Among 12 crystals of space group I4/mcm, one with a density of states near the Fermi level of 0.41 states/eV per atom is sought. The tolerance is 0.03 states/eV per atom. Candidates are calculated one after another with WC in FLEUR. The crystal structures had been relaxed with PBEsol before these calculations.

The mean atomic mass is known for all candidates. The table lists it.

```
candidate	mean atomic mass (u)
Zr2Ga	84.1
Ni2B	42.7
Hf2Si	128.4
Ta2Si	130.0
Zr2Ni	80.4
AuPb2	203.8
AgAu2	167.3
Hf2Al	128.0
Hf2Ni	138.6
RuSn2	112.8
PdPb2	173.6
Co2B	42.9
```

Among crystals of space group I4/mcm, a higher mean atomic mass mostly goes with a lower density of states near the Fermi level. The search uses this to pick candidates.

Hf2Ni is calculated first. It gives 0.98 states/eV per atom. The result is too high. So the search turns to a higher mean atomic mass. The choice is AuPb2, at 203.8 u. Its result is 0.39 states/eV per atom. The tolerance is met. The search ends after two runs.